Calculations with PBEsol in VASP 6.6.1 are used to find, among 14 crystals that contain nickel, one whose basal-plane product of resistivity and mean free path equals 5.76 ×10⁻¹⁶ Ω m² within 0.20 ×10⁻¹⁶ Ω m². One candidate is calculated at a time.

Each candidate's Fermi velocity has already been calculated. The values are given in the table below.

```
candidate,mean Fermi velocity (×10⁵ m/s)
Ni3Cu (P-6m2),2.104
CoNi2Ru (P3m1),2.541
Al2NiCu (P3m1),5.498
AlNiPt (I4mm),5.211
NiCu2Ag (R-3m),5.471
Zn3Ni (P4/mmm),6.630
FeCo2Ni (P3m1),3.024
TaNi (P4/nmm),4.327
NiIrRuGe (P4mm),2.824
CoNi2Ru (R-3m),2.843
FeCo2Ni (I4/mmm),3.105
NiCu2Ag (P-3m1),5.387
CoNiMo (P3m1),3.065
NiPt2Ru (P4/mmm),2.961
```

For crystals that contain nickel, earlier results indicate that Fermi velocity and basal-plane product of resistivity and mean free path mostly rise together. Candidates with a higher Fermi velocity are therefore expected to have a larger basal-plane product of resistivity and mean free path.

For Al2NiCu, the first crystal calculated, the basal-plane product of resistivity and mean free path is 9.88 ×10⁻¹⁶ Ω m². The value is above the target. Next comes a crystal with a lower Fermi velocity: Ni3Cu, at 2.104 ×10⁵ m/s. Its result is 5.75 ×10⁻¹⁶ Ω m². This crystal is the one that was sought, and the search ends here.